# Finding the pressure that gives TlAuPd2 (P4_2/mmc) a chosen volume per atom

At which pressure does the volume per atom of TlAuPd2 (P4_2/mmc) reach 17.000 Å³, within 0.030 Å³? This section answers the question with PBEsol calculations in SIESTA. The runs can only be made at the following settings: 0, 2, 4 and 6 GPa.

We start at 6 GPa. This gives 16.384 Å³. At this point the value is too low. It is known that pressure lowers the volume per atom, so the search moves to 2 GPa. The result there is 16.780 Å³. A linear estimate from the last two runs puts the target near -0.2 GPa. The nearest setting we can use is 0 GPa. It gives 17.007 Å³. That is close enough to 17.000 Å³, and no further runs are needed.